### Screening crystals that contain gallium for a given transverse speed of sound

I search 16 crystals that contain gallium for a transverse speed of sound of 2.53 km/s ± 0.10 km/s, calculating one candidate after another with PET-OMat-S in UPET.

Earlier calculations supply the following mean nearest-neighbour distances for the candidates.

| candidate | structure | mean nearest-neighbour distance (Å) |
|---|---|---|
| Sc2Ga3InN6 | R3 | 2.010 |
| Al3Ga2As2P3 | R3m | 2.407 |
| TaGa3 | I4/mmm | 2.701 |
| AlGaIn8As8P2 | Pm | 2.590 |
| Ga4In4BiSb3As4 | R3m | 2.593 |
| Ga4As3 | R-3m | 2.645 |
| Mn2GaCo4Si | P4/mmm | 2.442 |
| Al2GaInS6 | R3 | 2.428 |
| Sc3Al3Ga2Ru | P-62m | 2.677 |
| Ga7Sb3P4 | R3m | 2.457 |
| Ru3GaC | Pm-3m | 2.176 |
| AlGaInSb3 | Cc | 2.721 |
| Sc3GaN4 | Cmmm | 2.205 |
| GaCuAg5Sn | Amm2 | 2.878 |
| GaCuAg | P3m1 | 2.644 |
| GaIn4Sb4As | R-3m | 2.943 |

Within crystals that contain gallium, earlier results link a larger mean nearest-neighbour distance to a lower transverse speed of sound in most cases. I let this steer the search.

I start with Sc3Al3Ga2Ru, which gives 3.45 km/s.

The result is above the target. Next is GaCuAg5Sn, whose mean nearest-neighbour distance is larger at 2.878 Å. It gives 1.23 km/s.

A linear estimate places the target at about 2.760 Å in mean nearest-neighbour distance. Among the remaining crystals, AlGaInSb3 (2.721 Å) is nearest. Its result is 2.19 km/s.

Below the target, so the next candidate should have a smaller mean nearest-neighbour distance. TaGa3, at 2.701 Å, gives 2.70 km/s.

Search ended without a match. The results and the guiding rule point to a mean nearest-neighbour distance between 2.701 Å and 2.721 Å, but none of the remaining candidates falls in that interval. Closest result: TaGa3, with 2.70 km/s.